Screening crystals of space group Pnma for a set band gap

Candidate by candidate, optB88-vdW calculations in VASP test 8 crystals of space group Pnma for a band gap within 0.070 eV of 1.752 eV. The structures come from an earlier relaxation with r2SCAN.

We already know the mean atomic mass for all candidates. Here are the values.

<table>
<tr><th>candidate</th><th>mean atomic mass (u)</th></tr>
<tr><td>LaLuSe3</td><td>110.2</td></tr>
<tr><td>LaInSe3</td><td>98.1</td></tr>
<tr><td>LaScSe3</td><td>84.2</td></tr>
<tr><td>SnS</td><td>75.4</td></tr>
<tr><td>TiSi</td><td>38.0</td></tr>
<tr><td>VO2</td><td>27.6</td></tr>
<tr><td>LaYSe3</td><td>92.9</td></tr>
<tr><td>MoAs</td><td>85.4</td></tr>
</table>

For crystals of space group Pnma, earlier results link the two properties: where the mean atomic mass is higher, the band gap is mostly larger too. That pattern steers the search.

We begin with LaInSe3, which gives 0.887 eV. Since the value lies below the target, we choose LaLuSe3 for its higher mean atomic mass, 110.2 u. Its result is 1.767 eV. That matches the target of 1.752 eV, and the search ends after two runs.